This brief searches 11 crystals of space group I-42m that contain sulfur for one whose band gap is 3.12 eV, to within 0.10 eV. Each candidate is calculated in turn with HSE06, using the unnamed plane-wave code. The crystal structures had been relaxed with r2SCAN before these calculations.

The table below lists the mean atomic mass of each candidate, which is already known.

\begin{tabular}{lr}
\hline
candidate & mean atomic mass (u) \\
\hline
BaNa2SiS4 & 42.45 \\
MgCu2SiS4 & 38.47 \\
HfZnCu2S4 & 62.40 \\
CdCu2SiS4 & 49.48 \\
HfZnAu2S4 & 95.76 \\
Cu2PS4 & 40.90 \\
Zn2AlAgS4 & 49.23 \\
MgCd2HgS4 & 72.24 \\
Cu2ZnSnS4 & 54.93 \\
ZnAu2SnS4 & 88.28 \\
Be2AlCuS4 & 29.60 \\
\hline
\end{tabular}

Among crystals of space group I-42m that contain sulfur, a higher mean atomic mass mostly goes with a smaller band gap, according to earlier results. The search uses this to choose the next candidate. The first candidate is BaNa2SiS4, and its band gap comes out as 3.97 eV. Too high. A higher mean atomic mass should help, so Cu2ZnSnS4 (54.93 u) comes next and yields 1.16 eV. A linear estimate from the last two results places the target near a mean atomic mass of 46.23 u. The closest remaining candidate is Zn2AlAgS4 (49.23 u), which yields 3.09 eV. This is the crystal that was sought, and no further candidates need to be checked.